Which of 15 crystals of three elements has a band gap of 0.545 eV, to within 0.100 eV? To answer this, the band gap is calculated candidate by candidate with SCAN, using GPAW 26.7.0. Before these calculations, the crystal structures had been relaxed with PBE.

The candidates are listed below together with their mean atomic mass, which is known beforehand.

```
candidate	structure	mean atomic mass (u)
AlGa4P5	Imm2	46.07
Mn2TeSe	P-6m2	79.11
Cd3TeC	Pmmm	95.37
MgZnO2	R-3m	30.42
YInN2	R-3m	57.94
SrMg2P2	P-3m1	39.64
GeSn2C	P3m1	80.52
GaAlAs2	C222	61.64
Ga3InO6	R3	42.00
Na4Tl3Hg	P-4m2	113.21
AlCuO2	P3m1	30.63
Ta3AlCo8	C2/m	86.77
Sc2PdPt	Heusler	97.85
Ga8SbP7	Cm	56.02
SiGe2C	P3m1	46.34
```

Earlier results for crystals of three elements show that those with a higher mean atomic mass mostly have a smaller band gap, and this guides the choice of the next candidate.

We begin with Sc2PdPt, and the calculation gives 0.000 eV.

This is too low, so the next candidate should have a lower mean atomic mass. We choose Ta3AlCo8, whose mean atomic mass is 86.77 u, and obtain 0.000 eV.

To raise the value toward the target, a crystal with a lower mean atomic mass is chosen next: Mn2TeSe, at 79.11 u, which gives 0.587 eV.

The crystal therefore matches the target within the tolerance and is the one the search was looking for.